For Ge3SnSe2S2 (Pm), we look for the strain along [010] under uniaxial stress at which the band gap equals 0.736 eV to within 0.005 eV. Each run uses PBE in GPAW 26.7.0. All crystals entered the calculations in structures previously relaxed with rev-vdW-DF2. The available runs cover -2.4, -1.2, 0, +1.2 and +2.4 % and no other settings.

Starting from +1.2 %, the calculation returns 0.788 eV.

Too high, but a single run does not tell us the direction. At 0 % the result is 0.758 eV.

From the last two runs, a linear estimate gives -0.9 %. At -1.2 %, the closest available setting, the result is 0.739 eV.

That meets the target of 0.736 eV within the tolerance. The search ends after three runs.

Below, the runs described above are listed in the sequence in which they were made.

```
strain (%)  band gap (eV)
1.2                 0.788
0                   0.758
-1.2                0.739
```